## ZrHf2TiO8 (Cmmm): setting the band gap by varying the biaxial strain in the (010) plane

The aim is to find the biaxial strain in the (010) plane that brings the band gap of ZrHf2TiO8 (Cmmm) to 4.337 eV, with a tolerance of 0.010 eV. Runs were done with HSEsol in VASP 6.6.1. The structures used were not relaxed with the present method but had been relaxed earlier with PBEsol. The available settings are limited to -2.4, -1.2, 0, +1.2 and +2.4 %.

Starting at 0 %, the result is 4.217 eV. As the result is too low and the direction is not yet clear from one point, +2.4 % was tried as well. This gives 4.083 eV. The linear estimate based on the last two points is about -2.1 %. Since -2.4 % is the nearest setting that can be used, it was run next and yields 4.341 eV. The run at -2.4 % gives 4.341 eV, which is within the tolerance. The search is therefore complete after three runs.